At which biaxial strain in the (010) plane does the volume per atom of Nb4Zn3Al6Si3 (Pmm2) come to 15.17 Å³, within 0.03 Å³? This is answered with calculations using PBEsol in VASP 6.6.1. At settings other than -1, 0, +1 and +2 %, no runs could be done.

Starting at +2 % gives a value of 15.36 Å³. Up to this point the value was too high. It is known that stretching a crystal usually gives it more volume, so the search moved to 0 % and obtained 15.00 Å³. A linear estimate from the last two runs puts the target at about +0.9 %, so the next run is at +1 %, the nearest setting available. It gives 15.18 Å³. This is within the tolerance, so the search ended after three runs.